The task is to find the thickness of a film with (10-10) faces that brings the minimum direct gap of ZnS (wurtzite) to 2.16 eV, within 0.01 eV. Each run is a WC calculation in GPAW 26.7.0. Structure relaxation was done separately, with PBE. Runs are available only at 6.7, 10, 13.3 and 16.7 Å.

The first run, at 6.7 Å, gives 2.31 eV. The search starts at the edge of the range of settings. That first value is already too high. So every remaining candidate lies on one side. Next comes 13.3 Å. The result is 2.08 eV.

One result at 6.7 Å and one at 13.3 Å enclose the target. The next setting, 10 Å, lies in between. It yields 2.16 eV. That result is close enough to the target of 2.16 eV. The search stops here.

The runs above are summarized in the table below. They appear in the order in which they were made.

| thickness (Å) | minimum direct gap (eV) |
|---|---|
| 6.7 | 2.31 |
| 13.3 | 2.08 |
| 10 | 2.16 |